# The pressure at which BaZrAl2O6 (P4/mmm) reaches a given volume per atom

This part of the data set asks at which pressure the volume per atom of BaZrAl2O6 (P4/mmm) reaches 9.715 Å³, within 0.070 Å³. The answer comes from calculations with PBEsol in Quantum ESPRESSO. The data set contains runs for 0, 5, 10 and 20 GPa, and for no other settings.

The first setting tried is 0 GPa, and the result is 10.377 Å³. Because pressure lowers the volume per atom, a value that is too high tells us which side to search next. The next setting is 10 GPa, with a result of 9.921 Å³.

The result came closer to the target but did not reach it, so the search continues to 20 GPa. There the result is 9.554 Å³. No setting meets the tolerance. The target of 9.715 Å³ lies between the results for 10 GPa and 20 GPa, which are neighbouring settings, but neither result is close enough. The closest is 20 GPa, with 9.554 Å³. A straight line between the two results reaches 9.715 Å³ at about 15.6 GPa.